Target: a band gap of 0.58 eV, within 0.03 eV. Candidates: 10 crystals that contain lanthanum. Each is calculated in turn with r2SCAN+D3(BJ) in VASP 6.6.1.

The table lists the formation energy of each candidate, taken from earlier calculations.

\begin{tabular}{lrr}
\hline
candidate & structure & formation energy (eV/atom) \\
\hline
La2Be3P4 & P-6m2 & -0.7843 \\
La2GeBr2 & R-3m & -1.8710 \\
La2SeCl2F2 & R-3m & -3.3976 \\
La2GeI2 & R-3m & -1.6563 \\
La3Pb & Cu3Au type & -0.4929 \\
LaTe2 & Pa-3 & -1.2579 \\
La2AsN & P4/mmm & -1.3548 \\
La2GeCl2 & R-3m & -2.0011 \\
La3Sn & Cu3Au type & -0.5810 \\
Na2La2BiCl5 & I4/mmm & -1.9655 \\
\hline
\end{tabular}

For crystals that contain lanthanum, earlier results link a higher formation energy to a smaller band gap in most cases, which helps pick the next candidate.

Starting with Na2La2BiCl5 gives 0.30 eV. The last result is too low. A lower formation energy points to La2GeCl2 (-2.0011 eV/atom), which gives 0.59 eV. This crystal meets the target of 0.58 eV, and the search ends after two runs.